**Finding the strain along [110] under uniaxial stress that gives RbCl (CsCl type) the required static permittivity**

We want the strain along [110] under uniaxial stress at which RbCl (CsCl type) has a static permittivity of 8.14, to within 0.04. The runs below use PBEsol in VASP 6.6.1. Only the settings 0, +1.2, +2.4 and +3.6 % can be used here, so any value in between has to be judged from these runs.

At 0 %, the result is 7.66. Starting from an extreme setting, the first result was too low. Settings on that side are exhausted by definition, so we move inward to +1.2 %. The result there is 7.84. Drawing a straight line through the last two results, the target falls at about +3.2 %. The nearest setting we can use is +3.6 %. It gives 8.55. A linear estimate from the last two runs puts the target near +2.2 %. We run at +2.4 %, the closest available setting, and get 8.13. That result is close enough to the target, and the search ends.

The following table gives each run in turn, in the same order as they were made.

```
strain (%)  static relative permittivity
0                                   7.66
1.2                                 7.84
3.6                                 8.55
2.4                                 8.13
```